Target: a minimum direct gap of 0.7 eV within 0.1 eV, among 9 crystals of space group R-3m that contain oxygen. Each candidate was calculated individually with PBEsol using the unnamed plane-wave code.

The candidates and their known values of mean atomic mass are given in the table below.

```
candidate,mean atomic mass (u)
Ga2O3,37
CrAgO2,48
NaLaO2,48
ScTlO2,70
MgO,20
CuRhO2,50
RhAgO2,61
CuCrO2,37
CrAuO2,70
```

Within crystals of space group R-3m that contain oxygen, earlier results link a higher mean atomic mass to a smaller minimum direct gap in most cases. The candidates were chosen on this basis.

For Ga2O3, the first candidate, the calculated minimum direct gap is 2.9 eV.

The value lies above the target. RhAgO2, whose mean atomic mass is higher at 61 u, was calculated next and gives 0.7 eV.

This crystal is the one sought, and the search ends after two runs.